The biaxial strain in the (100) plane is sought at which MgZnO2 (P-4m2) has an in-plane stress of 2.273 GPa, with a tolerance of 0.400 GPa. Calculations with PBEsol in Quantum ESPRESSO 7.5 decide the question. Only the settings -2, -1, +1 and +2 % can be computed.

The first run, at −1 %, gives −2.171 GPa. It is known that more stretching needs more tensile stress. With the present value too low, the next run uses +1 % and gives 2.135 GPa. The tolerance is met, and no further runs are needed. The search took two runs.